How to find the biaxial strain in the (001) plane that gives ScAs (rock salt) a wanted basal-plane product of resistivity and mean free path

Our question is simple to state: what biaxial strain in the (001) plane brings the basal-plane product of resistivity and mean free path of ScAs (rock salt) to 35.38 ×10⁻¹⁶ Ω m², to within 0.40 ×10⁻¹⁶ Ω m²? Calculations with PBEsol in the unnamed code will tell us. Runs are available at -2, -1, +1 and +2 % and at no other settings.

A first calculation at +2 % yields 41.60 ×10⁻¹⁶ Ω m². The value from the first run, made at the end of the range, is too high. The remaining settings all lie on one side, so +1 % comes next. It yields 39.49 ×10⁻¹⁶ Ω m². The straight line through our last two points crosses the target near -0.9 %. Running at -1 %, the closest setting, gives 35.43 ×10⁻¹⁶ Ω m². This lies within the tolerance, so we are done.